For FeCo8S8 (Fm-3m), we search for the share of S replaced by Se that brings the density to 6.425 g/cm³, accepting any result within 0.080 g/cm³. All runs use PBEsol in VASP. Runs are available at 0, 37.5, 50, 75 and 100 % and at no other settings.

The first run, at 100 %, gives 7.413 g/cm³. With the first run at a limit of the range and its value too high, the remaining choices all lie on one side. The run at 75 % yields 7.063 g/cm³. Drawing a straight line through the last two points puts the target near 29 %. We run the closest available setting, 37.5 %, and obtain 6.441 g/cm³. The result is close enough to the target of 6.425 g/cm³, and no further runs are needed.